The question is which biaxial strain in the (001) plane gives BP (zinc blende) a strain normal to the plane of 1.64 %, within 0.30 %. It was answered by calculations with MACE-MPA-0 in MACE. Calculations are available only at the following settings: -3, -1.5, +1.5 and +3 %.

Starting from +1.5 %, the first result is -1.73 %. The value so far is too low. Since a crystal that is stretched in a plane usually gets thinner across it, the next setting to try is -3 %, which gives 3.09 %.

From the last two runs, a linear estimate places the target at about -1.6 %. At -1.5 %, the closest available setting, the result is 1.57 %. This is within the tolerance of the target, so the search stops here after three runs.